Question: which biaxial strain in the (0001) plane brings the volume per atom of In2O3 (R-3c) to 13.53 Å³, within 0.02 Å³? We use CHGNet 0.3.0 calculations in the chgnet package to find out. Only the settings -1.5, 0, +1.5 and +3 % can be used for the runs.

First we calculate at 0 %. This gives 13.26 Å³.
With +1.5 % we get 13.40 Å³. We chose this setting because the last value was too low and stretching a crystal usually gives it more volume.
A straight line through the last two points crosses the target near +2.9 %. The closest setting we can run is +3 %. It gives 13.53 Å³.
The result is within the tolerance. The search is done.